Selection by Debye temperature among crystals of space group I-4

This entry records a search among 14 crystals of space group I-4 for one with a Debye temperature of 336.33 K, to within 6.00 K. Candidates are calculated one after another using LDA in SIESTA. The candidates and their known values of the mean atomic mass are listed below.

| candidate | mean atomic mass (u) |
|---|---|
| NaAl2AgSe4 | 63 |
| Al2CuAgS4 | 44 |
| LiAl2AgTe4 | 85 |
| BaSrW2O8 | 60 |
| ZnAlCdAgS4 | 55 |
| MgCd2HgTe4 | 120 |
| Mg2SiGeAs4 | 56 |
| Ca2WMoO8 | 41 |
| CdCuAgGeTe4 | 108 |
| Zn2SiSnP4 | 50 |
| Zn2GeSnAs4 | 78 |
| SrMo2PbO8 | 51 |
| GaInAg2Te4 | 114 |
| MgCdGe2As4 | 73 |

Previous results for crystals of space group I-4 point to an opposing tendency, namely that a higher mean atomic mass mostly accompanies a lower Debye temperature. This informs the choice.

1. The first calculation, for Mg2SiGeAs4, yielded 302.18 K.
2. As the value is too low, the search moved to a lower mean atomic mass, choosing Al2CuAgS4 (44 u). The calculation gave 333.40 K.

This identifies the crystal in question, and no further candidates were examined.